This entry records a search for the biaxial strain in the (110) plane at which BaFe2AsP (I4mm) attains a strain normal to the plane of -1.78 % to within 0.20 %, using PBEsol in SIESTA. Calculations for this entry are available only at -3, -1.5, +1.5 and +3 %.

A first calculation at -3 % returns 1.78 %. So far the result is too high. It is known that a crystal that is stretched in a plane usually gets thinner across it, so -1.5 % is the natural next step, and it gives 0.82 %. A straight line through the last two runs reaches the target at about +2.6 %. The nearest available setting is +3 %, which gives -1.68 %. This result lies within the tolerance, and the search ends.